Goal: among 11 crystals that contain cadmium, one with a transverse speed of sound of 2.452 km/s, within 0.040 km/s. Candidates run one by one with PBEsol in VASP 6.6.1.

The mean nearest-neighbour distance of each candidate is known from earlier calculations.

| candidate | mean nearest-neighbour distance (Å) |
|---|---|
| Cd3CoO4 (Pm-3m) | 2.30 |
| ScCd (CsCl type) | 3.02 |
| CdCu (P4/mmm) | 2.72 |
| Zn2CdTe3 (P3m1) | 2.66 |
| CdS (wurtzite) | 2.52 |
| MgBeCdS3 (P3m1) | 2.29 |
| CdPb3Te4 (Pm-3m) | 3.17 |
| Cd3Sb2 (Pn-3m) | 2.90 |
| BaCd3O4 (Pm-3m) | 2.47 |
| CdHg3S4 (P-43m) | 2.54 |
| Mg3Zn2CdSe6 (P3m1) | 2.51 |

In earlier results for crystals that contain cadmium, the transverse speed of sound is mostly lower when the mean nearest-neighbour distance is larger. This is used to pick candidates.

Beginning with BaCd3O4, the result is 2.291 km/s. The result is too low, so Cd3CoO4 follows, its mean nearest-neighbour distance smaller at 2.30 Å. Result 2.370 km/s. The value lies below the target, and a candidate with a smaller mean nearest-neighbour distance is taken: MgBeCdS3 (2.29 Å), which gives 2.438 km/s. Done: MgBeCdS3 gives 2.438 km/s, in three runs.